A wanted Debye temperature within a set of crystals of space group P4/mmm

Here we search 8 crystals of space group P4/mmm for a Debye temperature of 399.51 K within 10.00 K. We run SevenNet-0 calculations in SevenNet, one candidate after the other. From earlier calculations we already know the mean nearest-neighbour distance of every candidate. These values are collected in the following table.

| candidate | mean nearest-neighbour distance (Å) |
|---|---|
| GePb3Se4 | 2.9799 |
| TiTaW2 | 2.7786 |
| Sr2ScBiO6 | 2.2275 |
| Tl2PBr | 3.2075 |
| TiWC2 | 2.1210 |
| LiAgO | 2.0981 |
| CaHf2PbO6 | 2.2223 |
| Mg6CdSn | 3.1367 |

Among crystals of space group P4/mmm, a larger mean nearest-neighbour distance has mostly gone with a lower Debye temperature in earlier results. This tells us where to look first.

Our first calculation is for TiWC2, with a result of 463.12 K.

Too high. We therefore choose Sr2ScBiO6, with a larger mean nearest-neighbour distance of 2.2275 Å, and obtain 403.82 K.

This crystal meets the target of 399.51 K within the tolerance, so it is the one we were looking for. The search took two runs.